Search over pressure for TaVO5 (I4mm). Target volume per atom: 15.816 Å³ ± 0.070 Å³. Method PBE, program ABINIT. The grid of settings is fixed at 0, 4, 8 and 12 GPa, so every run has to use one of these.

Run 1: 0 GPa, result 17.227 Å³.

Current result: too high. Because pressure lowers the volume per atom, 4 GPa is the setting to try next. The run gives 16.743 Å³.

The last two runs put the target at about 11.7 GPa on a straight line. The closest setting, 12 GPa, gives 15.854 Å³.

This result is close enough to 15.816 Å³, and the search ends.